Our task is to find the biaxial strain in the (010) plane at which CuAgAu2Sn2 (Immm) has a volume per atom of 20.01 Å³, within 0.03 Å³. We shall do this by running PBE calculations in VASP 6.6.1. Only the following settings are available for the runs: -2, -1, 0, +1 and +2 %.

Our first calculation is at +2 %. The result is 20.12 Å³. With the value currently too high, we can use the fact that stretching a crystal usually gives it more volume. This points us to +1 %, which gives 20.00 Å³.

This is within the tolerance, so the search ends here. Interpolating between the runs we have made, exactly 20.01 Å³ corresponds to about +1.08 %.